We look for the biaxial strain in the (100) plane at which the density of Zn2Al3Ni5 (P4/mmm) reaches 6.922 g/cm³ within 0.006 g/cm³, and answer this with PBE calculations in VASP. The available settings are -1, 0, +1 and +2 %, and no others.

The search begins at +2 %, where the result is 6.839 g/cm³. The value so far is too low. Since stretching a crystal usually lowers its density, the next run moves to 0 %, which gives 6.925 g/cm³. The result meets the target within the tolerance, and the search stops after two runs. For exactly 6.922 g/cm³, interpolation between the runs suggests about +0.07 %.